### Search for a specified transverse speed of sound in crystals that contain gallium

Using MACE-MPA-0 in MACE, we calculate the transverse speed of sound of 13 crystals that contain gallium one by one until a value of 3.125 km/s, within 0.070 km/s, is found.

Earlier calculations provide the volume per atom of each candidate, listed as follows.

```
candidate          volume per atom (Å³)
Ga4Fe (Im-3m)                      16.7
AlGa3GeSb2Te (Cm)                  28.6
AlGa4In3O12 (R3)                   11.0
ScGaB2N4 (Amm2)                     9.1
GaBP2 (P-4m2)                      15.6
GaNi3Bi (P-6m2)                    15.8
GaIn3Sb4 (Pmm2)                    34.4
Y2GaInS6 (P-6m2)                   24.1
Ga4Sb2AsP (Pm)                     25.7
GaIn3SbAs2P (Pm)                   28.7
Ga7InAs8 (Pm)                      24.5
AlGa2AsP2 (P3m1)                   21.7
Ga3CuP2S2 (P-4m2)                  20.1
```

Earlier results for crystals that contain gallium show that those with a larger volume per atom mostly have a lower transverse speed of sound. This guides the choice of candidates. The first candidate is GaIn3SbAs2P, with a calculated transverse speed of sound of 2.094 km/s. The value is too low. We therefore turn to Ga4Fe, whose volume per atom is smaller at 16.7 Å³, and obtain 3.091 km/s. This crystal is therefore the one sought, found after two runs.